**Which of the crystals of space group Cm has the wanted formation energy**

The task is to find, among 11 crystals of space group Cm, a crystal with a formation energy of -1.188 eV/atom, to within 0.100 eV/atom. Each candidate is calculated separately with WC in SIESTA. Earlier calculations give the mean nearest-neighbour distance for every candidate. These values are collected in the following table.

```
candidate,mean nearest-neighbour distance (Å)
AlGa7As5N3,2.1443
Zn7Te5SeS,2.4978
Ga4P3F3,2.1079
GaAlN2,1.9097
Cd7Te5SeS,2.6804
GaIn5Sb2As3P,2.6013
BaSrTi2O6,2.0666
Mg7Te5SeS,2.6611
NbVO5,1.7760
Ge2Sb2Te5,2.8763
Hg7Te5SeS,2.6857
```

Among crystals of space group Cm, a larger mean nearest-neighbour distance has mostly gone with a higher formation energy in earlier results. The search uses this to choose candidates.

First we calculate Zn7Te5SeS: the formation energy is -0.387 eV/atom. The value is too high. AlGa7As5N3, with a smaller mean nearest-neighbour distance of 2.1443 Å, comes next and gives -0.258 eV/atom. The rule of thumb fails for AlGa7As5N3, whose result moved away from the target. Since the mean nearest-neighbour distance is not the only factor, we keep searching. Since the value is above the target, the next choice is NbVO5, whose mean nearest-neighbour distance is smaller at 1.7760 Å. The result is -2.557 eV/atom. The last two results, joined by a straight line, point to a mean nearest-neighbour distance near 1.9953 Å. Running BaSrTi2O6, whose mean nearest-neighbour distance of 2.0666 Å is the nearest among those left, gives -3.480 eV/atom. With BaSrTi2O6 the result got worse, contrary to the rule of thumb. This shows that the mean nearest-neighbour distance is only a rough guide. We continue. Since the value is below the target, the next choice is Ga4P3F3, whose mean nearest-neighbour distance is larger at 2.1079 Å. The result is -1.261 eV/atom. Ga4P3F3 meets the target with -1.261 eV/atom. The search took five runs.